Dependence of the density of ZrTiVN3 (P3m1) on the biaxial strain in the (11-20) plane and search for a target value

The aim is to identify the biaxial strain in the (11-20) plane for which the density of ZrTiVN3 (P3m1) equals 6.625 g/cm³ to within 0.010 g/cm³. This is addressed by calculations with the unnamed code at the PBEsol level. The settings accessible to the calculations are restricted to -3, -2, -1 and 0 %.

The first calculation, at -2 %, gives 6.698 g/cm³. The last value was found to be too high. This points to the side of -1 %, because stretching a crystal usually lowers its density, and a value of 6.619 g/cm³ was obtained with that setting. Since the deviation from 6.625 g/cm³ is within the tolerance, this setting was accepted and the search was terminated after two runs.